**Tuning the density of MgO (Pm-3n) through the share of Mg replaced by Zn**

To see where the density of MgO (Pm-3n) comes to 2.21 g/cm³ within 0.10 g/cm³, I varied the share of Mg replaced by Zn and calculated each case with PBE in Quantum ESPRESSO 7.5. Of all the settings, only 0, 16.7, 66.7, 83.3 and 100 % are open to me for runs.

My first run, at 100 %, gave 4.46 g/cm³.

The value from my first run was too high, and that run had used the last setting available in that direction. That left one side only, so I tried 66.7 % and got 3.74 g/cm³.

That moved toward the target, though not enough. I continued to 0 % and got 2.25 g/cm³.

Close enough to the target, so I stopped here.

For reference, this table lists every run from above in the order it was made.

```
share replaced (%)  density (g/cm³)
100                            4.46
66.7                           3.74
0                              2.25
```